For Sr2IrS2O2 (I4/mmm), the pressure required to bring the maximum atomic spin moment to 0.36 μB, within 0.01 μB, was established by a series of RPBE calculations with VASP. The atomic positions and cell parameters had been optimized with PBEsol before these calculations were performed. The search is limited to the values 0, 2.5, 5 and 7.5 GPa, at which calculations can be performed.

The first calculation, performed at 0 GPa, yielded 0.55 μB. The first run sat at the edge of the available settings and exceeded the target. The search therefore moved inward to 5 GPa, where the result was 0.36 μB. The deviation from the target of 0.36 μB is smaller than the tolerance, and the search was stopped at this point.